# Which crystal to pick among films that contain fluorine for a target electron affinity

Which of 9 films that contain fluorine has an electron affinity of 3.330 eV, within 0.040 eV? The electron affinity was calculated with PBE in Quantum ESPRESSO, one candidate at a time.

Previous calculations already provide the band gap for all candidates. They are collected in the table.

| candidate | crystal structure | film | band gap (eV) |
|---|---|---|---|
| KCaCO3F(11-20) | P-6m2 | 12.9 Å | 3.96 |
| K2PtF6(10-10) | P-3m1 | 10.2 Å | 2.53 |
| KNaGeF6(110) | F-43m | 5.9 Å | 5.54 |
| Cs2PtBr4F2(110) | – | 8 Å, F at the surface | 1.72 |
| CaZnF4(001) | I4_1/a | 11.2 Å | 4.96 |
| Li2HfF6(11-20) | P-31m | 10.1 Å | 4.78 |
| SrCa2Br2F4(110) | – | 10 Å, Br at the surface | 4.31 |
| Ca2ClF3(010) | – | 8 Å, Cl at the surface | 3.45 |
| HfAlN2F(11-20) | P-6m2 | 10.0 Å | 0.51 |

Among films that contain fluorine, a larger band gap has mostly gone with a smaller electron affinity in earlier results, and the search uses this.

Starting with Li2HfF6(11-20), the calculated electron affinity is 2.830 eV. That is too low, so a crystal with a smaller band gap comes next: Ca2ClF3(010), with a band gap of 3.45 eV. It gives 3.363 eV. That settles it. This crystal is the one looked for, after two runs in total.